Finding the pressure that gives TiH2 (fluorite) a target density

We look for the pressure at which TiH2 (fluorite) has a density of 4.148 g/cm³, within 0.010 g/cm³, using LDA calculations in Quantum ESPRESSO. Calculations are available only at the following settings: 0, 3, 6 and 9 GPa.

The search begins at 0 GPa, with a result of 4.045 g/cm³. So far the result is too low. It is known that pressure raises the density. The search therefore continues with 3 GPa and obtains 4.117 g/cm³. Moving further in the same direction, to 6 GPa, gives 4.187 g/cm³. The search ends without a match. Settings 3 GPa and 6 GPa are neighbours, and their results enclose the target of 4.148 g/cm³, yet both miss the tolerance. Closest is 3 GPa at 4.117 g/cm³. Linear interpolation places the target near 4.3 GPa.